### Finding the share of N replaced by C that sets the density of states near the Fermi level of ZrN (rock salt)

Which share of N replaced by C gives ZrN (rock salt) a density of states near the Fermi level of 0.30 states/eV per atom, within 0.01 states/eV per atom? Runs with PBE in FLEUR are used to find it. Runs are available only at 0, 25, 50, 75 and 100 %.

At 75 %, the first run gives 0.20 states/eV per atom. The result is too low. To learn the direction, a second run is made at 50 %. It gives 0.26 states/eV per atom. A straight line through the last two runs reaches the target at about 33 %. The nearest available setting is 25 %. It gives 0.29 states/eV per atom. The search finished after three runs. The last result is within the tolerance.